### Finding the strain along [001] under uniaxial stress that gives SnO2 (rutile) a target band gap

The goal is a band gap of 0.726 eV, within 0.009 eV, for SnO2 (rutile), and the setting we vary is the strain along [001] under uniaxial stress. All runs use PBE+D3(BJ) in Quantum ESPRESSO 7.5. The settings open to us are -0.8, 0, +0.8 and +1.6 %, and no runs are possible in between.

Starting from 0 %, the result is 0.837 eV. Since the value is too high and one point alone gives no direction, we try +1.6 % next, which yields 0.723 eV. The run at +1.6 % gives 0.723 eV, which meets the target of 0.726 eV. In total, two runs were needed. By interpolation between the runs, exactly 0.726 eV corresponds to about +1.558 %.